The search covers 13 crystals that contain cerium, looking for a mean nearest-neighbour distance of 2.834 Å within 0.040 Å. I calculated the mean nearest-neighbour distance for one candidate at a time, with PBEsol in the unnamed code.

The mean atomic mass of every candidate was known beforehand. Here it is:

<table>
<tr><th>candidate</th><th>mean atomic mass (u)</th></tr>
<tr><td>Ce3TiO8 (C2/m)</td><td>49.7</td></tr>
<tr><td>Ce3ZrO8 (C2/m)</td><td>53.3</td></tr>
<tr><td>Ce2NbVO8 (I-4)</td><td>46.0</td></tr>
<tr><td>CeSeO (half-Heusler)</td><td>78.4</td></tr>
<tr><td>CeB3C3 (R3m)</td><td>29.8</td></tr>
<tr><td>CeMgPd (P-62m)</td><td>90.3</td></tr>
<tr><td>CeYAg2Se4 (C2/m)</td><td>95.1</td></tr>
<tr><td>Ce2CdSnO6 (R3)</td><td>60.7</td></tr>
<tr><td>CeNiAs (P6_3/mmc)</td><td>91.2</td></tr>
<tr><td>CeAl3 (Cu3Au type)</td><td>55.3</td></tr>
<tr><td>K3CeF6 (Fm-3m)</td><td>37.1</td></tr>
<tr><td>CeAl4 (I4/mmm)</td><td>49.6</td></tr>
<tr><td>Ce3HfO8 (C2/m)</td><td>60.6</td></tr>
</table>

The choice is guided by earlier results for crystals that contain cerium: in those, a higher mean atomic mass mostly came with a larger mean nearest-neighbour distance. The search begins with Ce2NbVO8. Its mean nearest-neighbour distance is 1.911 Å. This is less than the target, which points toward a higher mean atomic mass. CeYAg2Se4, with 95.1 u, gives 2.810 Å. This is close enough to the target of 2.834 Å, so the search ends here, after two runs.